We determine at what biaxial strain in the (11-20) plane the band gap of Si2Ge (P3m1) comes to 0.24 eV within a tolerance of 0.03 eV. The calculations are carried out with PBEsol in GPAW. Runs are available at -2.4, -1.6, -0.8 and 0 % and at no other setting.

Starting at −1.6 %, we obtain 0.18 eV. Since the value is too low and a single point cannot indicate which way to proceed, a second run at −2.4 % follows. It gives 0.00 eV. Because the change took the value further from the target, the search turns to −0.8 %, on the other side, which yields 0.33 eV. No available setting meets the tolerance. The target of 0.24 eV lies between the results for the neighbouring settings −1.6 % and −0.8 %, but neither comes close enough. The closer of the two is −1.6 %, with 0.18 eV, and a straight line between the two results reaches the target at about −1.28 %.